Our task concerns GaP (zinc blende). We look for the isotropic strain at which its width of the top valence band is 3.39 eV, within 0.02 eV. The calculations use r2SCAN and run in the unnamed plane-wave code. Keep in mind that only a few settings are available. They are 0, +0.5, +1, +1.5, +2, +2.5 and +3 %.

At 0 %, the first calculation yields 3.54 eV. The first run sat at one end of the range of settings, and its result came out too high. That leaves settings on one side only. The next run, at +0.5 %, gives 3.47 eV. A straight line through the two latest points crosses the target at roughly +1.07 %. So we go to +1 %, the nearest setting. This gives 3.40 eV. We have hit the target within the tolerance. The search is over.